Screening crystals of space group R-3m for a chosen value of the Young's modulus

This section seeks, among 8 crystals of space group R-3m, one whose Young's modulus is 215.47 GPa within 9.00 GPa. Each candidate is calculated in turn with PBE+D3(BJ) in SIESTA. For each candidate, the volume per atom is already known from earlier calculations and is given in the following table.

```
candidate,volume per atom (Å³)
MgZnO2,9.666
InCuO2,14.153
ZnSiN2,8.615
ZnGeN2,9.701
CaPbF4,15.821
InAgO2,15.234
RbLaCl4,31.098
LiAgCl2,18.765
```

For crystals of space group R-3m, earlier results indicate that a larger volume per atom usually comes with a lower Young's modulus. The search uses this as a guide.

The first candidate is ZnSiN2, with a Young's modulus of 374.57 GPa. With the value too high, LiAgCl2 follows, having a larger volume per atom of 18.765 Å³. It gives 36.93 GPa. According to a linear estimate from the last two results, the target lies at a volume per atom of about 13.398 Å³. Among those left, InCuO2 is nearest (14.153 Å³) and gives 83.72 GPa. The result is too low, so the next candidate should have a smaller volume per atom: MgZnO2, at 9.666 Å³, which gives 215.67 GPa. Here the tolerance is met, and this crystal is the one that was looked for.